For HfS2 (CdI2 type), the question is what number of layers gives a band gap of 1.06 eV, within 0.01 eV. Runs at different settings were calculated in FLEUR MaX-R8.1 with LDA (VWN). A separate method, r2SCAN+D3(BJ), was used to relax the crystal structures before these calculations were made. It should be kept in mind that runs are possible only at 1, 2, 3 and 4 layers.

The search starts at 1 layer, where the result is 1.13 eV.

Since the first result was too high and it came from the setting at the very end of the range, the search had to move in the only direction left. This led to 2 layers, which gave 1.06 eV. This meets the target of 1.06 eV within the tolerance, and the search ends.